Screening crystals of three elements for a target elastic constant C12

Calculations with LDA in CP2K, done for one candidate at a time, are used to find which of 9 crystals of three elements has an elastic constant C12 of 27.43 GPa, within 5.00 GPa. Known values of mean nearest-neighbour distance, from earlier calculations, are collected in the table below for all candidates.

| candidate | structure | mean nearest-neighbour distance (Å) |
|---|---|---|
| Zn4TeSe3 | P3m1 | 2.44 |
| Ca4Sb2O | I4/mmm | 2.63 |
| ZnGeN2 | P-6m2 | 1.85 |
| ZnSeO4 | I4_1/a | 1.72 |
| Ge2TeS | R-3m | 2.75 |
| Ti2CO | R-3m | 2.09 |
| Mo2Te3Se | P-3m1 | 2.65 |
| AlGaS3 | R3c | 2.36 |
| SiGeO4 | F-43m | 1.61 |

In earlier results for crystals of three elements, those with a larger mean nearest-neighbour distance were mostly the ones with a lower elastic constant C12. This is used to pick the next candidate.

For ZnGeN2, the first candidate, the result is 550.68 GPa. Too high. Moving to a larger mean nearest-neighbour distance, the next choice is Ge2TeS (2.75 Å), which yields 29.05 GPa. With this crystal found, the search is complete after two runs.